## A scan over the biaxial strain in the (001) plane to reach a wanted strain normal to the plane for K3TaO8 (I-42m)

Our aim is a strain normal to the plane of −0.961 % for K3TaO8 (I-42m), within 0.100 %. The setting to vary is the biaxial strain in the (001) plane, and each run is a PBEsol calculation in VASP. Runs can be done at -1.6, -0.8, +0.8 and +1.6 %, but not at any setting in between or beyond.

Our starting point is −1.6 %, which gives 1.272 %. So far the value is too high. Since a crystal that is stretched in a plane usually gets thinner across it, the next setting to try is −0.8 %, which gives 0.601 %.

A straight line through the last two runs reaches the target at about +1.06 %. The nearest available setting is +0.8 %, which gives −0.550 %. Drawing a straight line through the last two points puts the target near +1.37 %, so we run at +1.6 %, the closest setting available, and get −1.029 %. That meets the target of −0.961 %. The search is complete after four runs.